The task is to find, among 8 indium-doped crystals, one whose substitution energy equals 0.64 eV within 0.05 eV. Calculations with PET-OMat-S in UPET are done one candidate at a time.

Each candidate's change in volume per atom is available from earlier calculations. These values appear in the table that follows.

| candidate | crystal structure | defect | change in volume (%) |
|---|---|---|---|
| La3SnO3 | C2/m | In-doped, cell of 28 atoms | 0.069 |
| Ge7Sn | P3m1 | In-doped, cell of 32 atoms | -0.282 |
| KZnP | P6_3/mmc | In-doped, −1% biaxial strain in the (0001) plane, cell of 24 atoms | 1.579 |
| HgSiN2 | R3m | In-doped, cell of 28 atoms | 3.374 |
| SiGe | P1 | In-doped, cell of 48 atoms | 1.317 |
| AuPt | P4/mmm | In-doped, cell of 24 atoms | 0.691 |
| Y3Ti3Al2C2 | P4mm | In-doped, cell of 30 atoms | 0.552 |
| ZnSe | P6_3mc | In-doped, cell of 36 atoms | 2.039 |

For indium-doped crystals, earlier results indicate that the change in volume per atom and the substitution energy tend to rise together. This informs which candidate to try.

We begin with In-doped ZnSe. The result is 1.07 eV. Too high. We move to a smaller change in volume per atom and select In-doped SiGe, with 1.317 %. There the value is 0.94 eV. The result lies above the target. We therefore turn to a crystal with a smaller change in volume per atom: In-doped AuPt, at 0.691 %. Its value is -0.96 eV. This search closes without a result after three runs. Its guiding rule and the values found so far point to a change in volume per atom above 0.691 % and below 1.317 %. No candidate left untried lies in that window. The best approach was 0.94 eV, for In-doped SiGe.